### Locating the pressure that yields a desired volume per atom for V4GaS8 (F-43m)

At which pressure does the volume per atom of V4GaS8 (F-43m) reach 15.76 Å³, within 0.09 Å³? We answer this with PBEsol calculations in the unnamed plane-wave code. Calculations are available only at -2, -1, 0, 0.3, 0.7, 1.5, 3, 5, 7.5 and 10 GPa.

The first run, at 0 GPa, gives 16.53 Å³. The value obtained so far is too high. It is known that pressure lowers the volume per atom, so the search moves to 5 GPa and obtains 15.74 Å³. The run at 5 GPa gives 15.74 Å³, which meets the target of 15.76 Å³ after two runs. By interpolation, the setting for exactly 15.76 Å³ is about 4.873 GPa.